# Exercise: setting the mean nearest-neighbour distance of ZnS (zinc blende) by changing the shear strain between [001] and [110]

The goal is to find the shear strain between [001] and [110] that brings the mean nearest-neighbour distance of ZnS (zinc blende) to 2.3331 Å, with a tolerance of 0.0005 Å. Each run is a Stillinger-Weber calculation in LAMMPS. In this exercise, calculations are limited to 0, +1.2, +2.4 and +3.6 %.

Our first run is at 0 %. The result is 2.3409 Å. Our first run sat at the end of the range of settings, and its value came out too high. Only settings on one side remain, so we try +1.2 % next, which gives 2.3370 Å. From a straight line through the last two points, the target should lie near +2.4 %. The closest setting we can use is +2.4 %, and there the result is 2.3334 Å. This lies within the tolerance of the target, so no further runs are needed.